### Control of the mean nearest-neighbour distance of ZrO2 (P2_1/c) through the biaxial strain in the (001) plane

At which biaxial strain in the (001) plane does the mean nearest-neighbour distance of ZrO2 (P2_1/c) come to 2.0729 Å, within 0.0020 Å? We answered this with PBE calculations in VASP 6.6.1. Only -1.5, -0.75, 0, +0.75 and +1.5 % are available as settings for the runs.

A first calculation at +1.5 % yields 2.1190 Å. The current result is too high. Because stretching a crystal usually moves its atoms apart, the search moved to +0.75 %, which gave 2.1072 Å. From a straight line through the last two results, the target lies at about -1.43 %. At -1.5 %, the closest setting, the value is 2.0727 Å. The target was 2.0729 Å, and this result is within the tolerance. The search ended after three runs.